### A crystal with a chosen maximum zone-centre phonon frequency without LO shift from among crystals that contain yttrium

This section follows a search among 10 crystals that contain yttrium for a maximum zone-centre phonon frequency without LO shift of 197 cm⁻¹, within 20 cm⁻¹, in which the candidates are calculated one at a time with MACE-MPA-0 in MACE 0.3.16. For each of the candidates, the volume per atom has been determined in previous calculations. The values are as follows.

```
candidate  structure  volume per atom (Å³)
LaY2AlO6      Pmn2_1                 14.35
YMg        CsCl type                 27.59
YSc4N5          R-3m                 12.19
YSc2N3          Cmcm                 12.72
LaYAl2O6        P3m1                 12.02
LuY2ScO6        P3m1                 12.96
RbYTiO4         I4mm                 16.24
YScMn2O6       P-3m1                 12.37
YZnPt           I4mm                 19.78
Y3TiO6         P-62m                 17.62
```

Earlier results for crystals that contain yttrium show that those with a larger volume per atom mostly have a lower maximum zone-centre phonon frequency without LO shift. This guides the choice among the candidates. The search starts with LaY2AlO6, and the result is 637 cm⁻¹. Being too high, this points towards a larger volume per atom. The candidate YMg, with a volume per atom of 27.59 Å³, gives 209 cm⁻¹. This meets the target 197 cm⁻¹ within the tolerance, and the search among the crystals concludes after two runs.